We look among 11 crystals of three elements for one with a mean nearest-neighbour distance of 2.30 Å, within 0.02 Å. The mean nearest-neighbour distance is calculated with PET-OMat-S+D3(BJ) in UPET 0.3.1, one candidate after another. As a guide, the following table lists the known mean atomic mass of each candidate.

```
candidate         mean atomic mass (u)
Ga3InP4 (P-43m)                   56.0
WTeSe (P-3m1)                    130.1
Sc2GaN3 (Immm)                    33.6
WMo3S8 (Cm)                       60.7
ZnBeTe2 (P-4m2)                   82.4
TaCu3Te4 (P-43m)                 110.2
Sb4TeSe5 (Cm)                    100.9
W3MoSe8 (Pmm2)                   106.6
Ga4Te3Se (Pm)                     92.6
Y2Sc3N5 (R-3m)                    38.3
Ca6SeS5 (P-62m)                   40.0
```

For crystals of three elements, earlier results indicate that the mean nearest-neighbour distance is mostly larger where the mean atomic mass is higher. The choice of candidates follows this trend.

We begin with Ca6SeS5, whose mean nearest-neighbour distance comes out at 2.83 Å.

The result lies above the target, and we therefore turn to a crystal with a lower mean atomic mass: Sc2GaN3, whose mean atomic mass is 33.6 u. It gives 2.17 Å.

From a straight line through the two latest results, the target should be near a mean atomic mass of 34.9 u. The nearest candidate left is Y2Sc3N5, at 38.3 u, with a result of 2.30 Å.

The result agrees with the target within the tolerance, so the search ends with this crystal.